Goal: the strain along [111] under uniaxial stress at which the Fermi velocity of CoSi2 (fluorite) reaches 7.362 ×10⁵ m/s, within 0.005 ×10⁵ m/s. Calculations with r2SCAN-L in VASP 6.6.1 answer this. The available settings are limited to -3, -2, -1 and 0 %.

The first result, at 0 %, is 7.406 ×10⁵ m/s.
Since the first run, at an extreme setting, came out too high, settings on only one side are left. Next: -2 %, giving 7.360 ×10⁵ m/s.
This is close enough to the target, and the search ends after two runs.
Between the runs, linear interpolation places exactly 7.362 ×10⁵ m/s at about -1.91 %.